Our question is which of 13 crystals of three elements has a band gap equal to 3.06 eV, within a tolerance of 0.10 eV. We answer it by calculating one candidate at a time, with WC in SIESTA 5.4.2.

The table below gives the mean atomic mass of each candidate, which is known in advance.

| candidate | mean atomic mass (u) |
|---|---|
| Ge2Pb5C3 (P3m1) | 121.7 |
| MgZn3O4 (Pm-3m) | 35.6 |
| LaNbO4 (P2/c) | 49.3 |
| ZrWN2 (P-6m2) | 75.8 |
| GaInSb2 (P3m1) | 107.0 |
| AlGaO3 (C2/m) | 28.9 |
| CaSiO3 (cubic perovskite) | 23.2 |
| CsInS2 (I4/mcm) | 78.0 |
| HfNbB4 (P6/mmm) | 52.4 |
| In2Pd9Sn (P-3m1) | 108.8 |
| Rb2PtC2 (P-3m1) | 78.0 |
| ZrHgN2 (R-3m) | 80.0 |
| ZnCd3O4 (P-43m) | 58.3 |

For crystals of three elements, earlier results suggest a simple rule: where the mean atomic mass is higher, the band gap is mostly smaller. We let this rule guide the search. A first calculation is made for Ge2Pb5C3. The result is 0.00 eV. We are below the target, so we look for a lower mean atomic mass. The choice falls on HfNbB4, with 52.4 u, which gives 0.00 eV. Since the value is too low, the next candidate should have a lower mean atomic mass. We take CaSiO3 (23.2 u) and find 3.67 eV. The last two results define a straight line, which reaches the target at a mean atomic mass of approximately 28.1 u. The remaining candidate nearest to this is AlGaO3, with 28.9 u, and it gives 3.11 eV. Since the value lies within the tolerance, this is the crystal we set out to find. In total the search required four runs.